## Target band gap within crystals that contain zinc

The question is which of 10 crystals that contain zinc reaches a band gap of 1.572 eV, within 0.050 eV. Candidates are calculated one after another using LDA in VASP 6.6.1. These calculations use structures previously relaxed with r2SCAN. The mean atomic mass is already known for every candidate and is listed below.

\begin{tabular}{lr}
\hline
candidate & mean atomic mass (u) \\
\hline
ZnHgSe2 (Cm) & 106.0 \\
ZnPb2Te2Se (I4mm) & 135.7 \\
LaZn2 (P6/mmm) & 89.9 \\
Mg2Zn3CdO6 (Cm) & 37.8 \\
Zn2SO (Pmc2\_1) & 44.7 \\
Zn4TeSe2S (I-42m) & 72.4 \\
MgZnO2 (P4/mmm) & 30.4 \\
Zn3HgS4 (Pm) & 65.6 \\
Zn4SiSn3As8 (C2) & 77.8 \\
MgZn2Te2Se (Cm) & 81.5 \\
\hline
\end{tabular}

The choice follows earlier results for crystals that contain zinc: those with a higher mean atomic mass mostly have a smaller band gap. The first candidate is ZnPb2Te2Se. Its band gap comes out as 0.000 eV. Since the value is too low, Zn2SO is tried next for its lower mean atomic mass of 44.7 u. It gives 0.875 eV. To raise the result, the next crystal has a lower mean atomic mass: MgZnO2, at 30.4 u. Its calculation gives 1.601 eV. Found after three runs: this crystal is within the tolerance of the target value.